Adjustment of biaxial strain in the (0001) plane to reach a set mean nearest-neighbour distance for GeSnPbC (P3m1)

The question was at which biaxial strain in the (0001) plane the mean nearest-neighbour distance of GeSnPbC (P3m1) would be 2.341 Å, with a tolerance of 0.002 Å. It was answered by runs with PBEsol in VASP. The available settings were limited to -1.5, 0, +1.5 and +3 %, and no runs were made at other values.

At +1.5 %, the starting point, the result was 2.352 Å. The result up to this point was too high. Because stretching a crystal usually moves its atoms apart, the setting was changed to 0 %. This gave 2.340 Å.

The result lay within the tolerance around the target of 2.341 Å, so no further run was made. Interpolated between the runs, 2.341 Å itself would have been obtained at about +0.13 %.